### Search among crystals of space group R3m that contain selenium for a given minimum optical phonon frequency

Which of 13 crystals of space group R3m that contain selenium has a minimum optical phonon frequency of 21 cm⁻¹, within 1 cm⁻¹? The minimum optical phonon frequency is calculated with Stillinger-Weber in LAMMPS, one candidate at a time.

Known mean atomic masses of the candidates:

| candidate | mean atomic mass (u) |
|---|---|
| Hg5Se4S | 135 |
| Zn5Te2SeS2 | 73 |
| ZnHg6Te6Se | 151 |
| Zn4CdTeSe4 | 82 |
| Zn4Se3S | 66 |
| Zn5Hg2SeS6 | 71 |
| Zn3Cd2Te4Se | 101 |
| Zn2Hg3Se2S3 | 99 |
| Cd2Hg5Se7 | 127 |
| Zn3Hg2Se4S | 95 |
| Zn2Cd5Se6S | 86 |
| ZnCd3SeS3 | 72 |
| Hg7Se3S4 | 126 |

In earlier results for crystals of space group R3m that contain selenium, the minimum optical phonon frequency is mostly lower where the mean atomic mass is higher. This was taken as a guide for the search among crystals of space group R3m that contain selenium.

1. The first candidate is Zn2Cd5Se6S. Its minimum optical phonon frequency comes out as 29 cm⁻¹.
2. This is too high, so a crystal with a higher mean atomic mass is taken next: Zn3Hg2Se4S, with 95 u. It gives 31 cm⁻¹.
3. The result for Zn3Hg2Se4S moved away from the target, against the rule of thumb. The mean atomic mass is therefore not all that counts. The search is continued. Since the result is too high, Zn3Cd2Te4Se follows, its mean atomic mass being higher at 101 u. It gives 32 cm⁻¹.
4. Departure from the rule of thumb at Zn3Cd2Te4Se: the result moved away from the target. More than the mean atomic mass is involved. The search is continued. To bring the value down, Hg7Se3S4 is calculated (mean atomic mass 126 u, higher): 21 cm⁻¹.

This matches the target within the tolerance, and the search ends with this crystal.